For Ga3InN4 (P3m1), the share of In replaced by Al is sought at which the effective hole mass equals 0.383 mₑ within 0.008 mₑ. The search uses PBEsol as implemented in VASP 6.6.1. Calculations can be run only at the following settings: 0, 33.3, 66.7 and 100 %.

At 66.7 %, the starting point, the result is 0.451 mₑ. That is too high, but which way to go is not yet known from one run. A trial at 0 % gives 0.383 mₑ. The target is reached to within tolerance, and the search ends.